ZrHfTe2Se2 (P2/m): solving for the strain along [001] under uniaxial stress that yields a given volume per atom

At what strain along [001] under uniaxial stress does ZrHfTe2Se2 (P2/m) reach a volume per atom of 27.9 Å³, to within 0.1 Å³? To find out, we run r2SCAN+D3(BJ) calculations in VASP 6.6.1 at several settings. Calculations are possible at -2.4, -1.2, 0, +1.2 and +2.4 %, and at no other settings.

To begin, we calculate at 0 %. The result is 28.3 Å³.

The result so far is too high. Since stretching a crystal usually gives it more volume, the next run moves to -2.4 %, which gives 27.9 Å³.

The result falls within the tolerance, which completes the search.